Which of 12 crystals of space group P6/mmm has an elastic constant C44 of 32.63 GPa, within 2.00 GPa? The elastic constant C44 is calculated for one candidate at a time, with MACE-MPA-0 in MACE. The formation energy of each candidate, known from earlier calculations, is listed in the following table.

```
candidate      formation energy (eV/atom)
YAg3Si2                           -0.0792
ZrCo6Si6                          -0.5763
NbCo6Ge6                          -0.2238
YMn6Si2Ge2Sn2                     -0.2687
NbIr6Ge6                          -0.1112
NbRh6Ge6                          -0.3871
ThCu2                             -0.2066
MgB2                              -0.1447
VCo6Si6                           -0.4567
ErP2                              -0.7137
EuYAl6Ru4                         -0.5179
TaCu2                              0.0374
```

The choice was guided by earlier results for crystals of space group P6/mmm, in which the elastic constant C44 is mostly lower where the formation energy is higher.

NbCo6Ge6 is calculated first. An elastic constant C44 of 60.83 GPa is obtained.

The last value lies above the target. Moving to a higher formation energy, YAg3Si2 (-0.0792 eV/atom) is calculated, and 33.40 GPa is obtained.

The target 32.63 GPa is thereby met, so this crystal was taken as the one looked for.